Here 16 crystals of two elements are screened for a longitudinal speed of sound of 3.89 km/s, within 0.30 km/s. The longitudinal speed of sound of each candidate is computed separately with PET-OMAD-S+D3(BJ) in UPET. The candidates and their known mean atomic masses are listed below.

| candidate | structure | mean atomic mass (u) |
|---|---|---|
| SrS | rock salt | 60 |
| GaAs | zinc blende | 72 |
| AlP | wurtzite | 29 |
| SrCl2 | fluorite | 53 |
| BP | zinc blende | 21 |
| AlN | P6_3/mmc | 20 |
| InN | zinc blende | 64 |
| BAs | zinc blende | 43 |
| Ge3C5 | Cm | 35 |
| AlP | zinc blende | 29 |
| InN | wurtzite | 64 |
| InAs | zinc blende | 95 |
| LiBr | rock salt | 43 |
| AlSb | zinc blende | 74 |
| SrSe | rock salt | 83 |
| GaP | zinc blende | 50 |

Within crystals of two elements, earlier results show a trend. Those whose mean atomic mass is higher mostly have a longitudinal speed of sound that is lower. This trend guides which candidate is taken next. The first calculation is for AlP (zinc blende). It yields a longitudinal speed of sound of 7.74 km/s. Since the result lies above the target, a crystal with a higher mean atomic mass is taken next: InN (zinc blende), at 64 u, which gives 5.41 km/s. Line through the last two results: mean atomic mass ≈ 87 u. Nearest candidate left is SrSe at 83 u. It gives 4.36 km/s. A straight line through the last two results puts the target at a mean atomic mass of about 92 u. Of the crystals left, InAs comes nearest (95 u) and gives 3.99 km/s. With this result, the target of 3.89 km/s is met within the tolerance. The crystal sought has thus been found.